### Adjustment of strain along a shortest lattice vector under uniaxial stress to reach a target ionisation energy in MgSn2O3 (single layer)

The aim is to determine at which strain along a shortest lattice vector under uniaxial stress the ionisation energy of MgSn2O3 (single layer) reaches 4.629 eV, within 0.004 eV. This is addressed with calculations at the PBE level in GPAW 26.7.0. The geometries were not optimized with the present method. They had been relaxed with LDA in advance. Calculations are available only at 0, +1, +2 and +4 %.

The search begins at 0 %, where the result is 4.708 eV.
A value that is too high at the very edge of the range leaves only one direction open. Accordingly, +1 % is tried next, with a result of 4.687 eV.
On a linear estimate from the last two points, the target would be met at about +3.8 %. A run at +4 %, the nearest setting available, gives 4.627 eV.
This lies within the tolerance, and no further runs are required.